I had 11 films that contain cadmium and wanted one with an ionisation energy of 6.0 eV, give or take 0.1 eV. Using LDA in the unnamed code, I calculated the ionisation energy for one candidate after another. Before choosing, it helps to look at the band gap of the candidates, which earlier calculations have already supplied. The table below gathers them.

```
candidate           crystal structure                     film  band gap (eV)
CdPbTe2(11-20)                   R-3m                    4.4 Å            0.9
Zn2CdHg2Te5(010)                   Cm                    8.8 Å            1.1
MgCd3O4(10-10)                      –  12 Å, Mg at the surface            0.6
Be2Cd2HgTe5(11-20)                R3m                    6.4 Å            1.3
Cd2HgSeS2(010)                     Cm                    6.2 Å            1.3
Mg2CdHg2Te3S2(010)                 Cm                    8.7 Å            1.5
ZnCd2Te2Se(010)                  Imm2                    8.7 Å            1.1
CdO(10-10)                   wurtzite                   12.4 Å            0.2
ScInCdO4(11-20)                   R3m                    3.4 Å            2.0
Mg2ZnCdO4(11-20)                 P3m1                    8.2 Å            1.6
MgCdS2(11-20)                    P3m1                    4.0 Å            2.8
```

Among films that contain cadmium, earlier results suggest that a larger band gap mostly goes with a higher ionisation energy. That gave me a way to choose. I started with Zn2CdHg2Te5(010), which gives 5.2 eV. The value is too low, so the next candidate has a larger band gap: ScInCdO4(11-20), at 2.0 eV, giving 6.3 eV. A linear estimate points to a band gap of roughly 1.8 eV. Among the remaining crystals, Mg2ZnCdO4(11-20) is closest at 1.6 eV, and its result is 5.9 eV. That meets the target of 6.0 eV, so this crystal is the one.